Calculations with PET-MAD-S 1.6 in UPET 0.3.1 locate the biaxial strain in the (001) plane at which the volume per atom of AuPdPb4 (I422) comes to 24.93 Å³, accepting a deviation of 0.05 Å³. We compute this quantity only at -2.4, -1.2, 0, +1.2 and +2.4 %.

At +2.4 %, the calculation yields 25.51 Å³. So far the value is too high. The known trend that stretching a crystal usually gives it more volume points toward +1.2 %, and the run there produces 25.20 Å³.

A linear estimate from the last two runs puts the target near +0.2 %, so we run at 0 %, the closest available setting, and obtain 24.91 Å³. The result meets the tolerance, and no further runs are needed.